### Biaxial strain in the (010) plane as a route to a target band gap in SiSn3O8 (Pmmm)

Task: find the biaxial strain in the (010) plane that gives SiSn3O8 (Pmmm) a band gap of 0.912 eV, within 0.040 eV. The answer comes from PBE calculations done in the unnamed code. A run can be set up at -2, -1, 0, +1 and +2 %, but not at any other setting.

Starting at 0 %, the calculation gives 0.844 eV.

Too low so far. To learn the direction, a second run is made at -1 %, giving 1.033 eV. No available setting meets the target. The neighbouring settings -1 % and 0 % give results on either side of 0.912 eV, but both miss the tolerance. Closest is 0 %, at 0.844 eV. Linear interpolation puts the target at about -0.4 %.